# Picking one of the crystals with the wurtzite structure by its band gap

The task is to find which of 9 crystals with the wurtzite structure has a band gap of 0.968 eV, within 0.090 eV. The band gap is calculated one candidate at a time with LDA in SIESTA. For the crystal structures, a relaxation with another method, PBE, was done first.

For each candidate, the mean atomic mass is already known, as listed below.

```
candidate	mean atomic mass (u)
GaSb	95.7
NbN	53.5
ZnSe	72.2
InAs	94.9
ZnTe	96.5
InSb	118.3
GeC	42.3
AlP	29.0
MgO	20.2
```

A helpful pattern from earlier work on crystals with the wurtzite structure is that those with a higher mean atomic mass mostly have a smaller band gap. We can use that to decide which candidate to try.

1. For the first run I took MgO, and the result is 3.243 eV.
2. That is too high, so the next candidate should have a higher mean atomic mass: InAs, with a mean atomic mass of 94.9 u. It gives 0.000 eV.
3. A straight line through the last two results puts the target at a mean atomic mass of about 72.6 u. Of the crystals left, ZnSe comes nearest (72.2 u), and it gives 1.147 eV.

So the search ends here with no hit. It is worth seeing how that conclusion is reached. The results and the guiding rule together say the wanted crystal should have a mean atomic mass between 72.2 u and 94.9 u, and when I checked the candidates we had not run yet, none of them fell between those values. The closest result was ZnSe's, at 1.147 eV.